**Adjustment of biaxial strain in the (001) plane to reach a chosen Fermi velocity for MoSiC (I4mm)**

For MoSiC (I4mm), the biaxial strain in the (001) plane is sought at which the Fermi velocity comes to 4.563 ×10⁵ m/s, with a tolerance of 0.020 ×10⁵ m/s. Each run uses PBE as implemented in VASP. The available runs are restricted to the settings -1.6, -0.8, 0 and +0.8 %.

The initial run is made at -1.6 % and gives 4.706 ×10⁵ m/s. Because the initial run was made at the extreme setting and its value was too high, the search could continue in one direction only. At 0 % the value is 4.338 ×10⁵ m/s.

From the last two runs, a linear estimate puts the target at approximately -0.98 %. The next run is therefore at -0.8 %, the nearest setting available, and gives 4.553 ×10⁵ m/s. This meets the target within the tolerance, and the search is concluded.